Adjustment of strain along [010] under uniaxial stress to set the minimum direct gap of NbVO5 (Pmn2_1)

At what strain along [010] under uniaxial stress does the minimum direct gap of NbVO5 (Pmn2_1) equal 2.191 eV to within 0.007 eV? This is determined by r2SCAN calculations in GPAW 26.7.0. Calculations are available only at the following settings: -3, -2, -1 and 0 %.

The search begins at 0 %, where the value obtained is 2.293 eV.

An extreme setting was used first and gave a value above the target. The search is thus confined to the settings on the opposite side, of which -2 % is taken next. It yields 2.192 eV.

With this result the target of 2.191 eV is reached within the tolerance, and the search stops.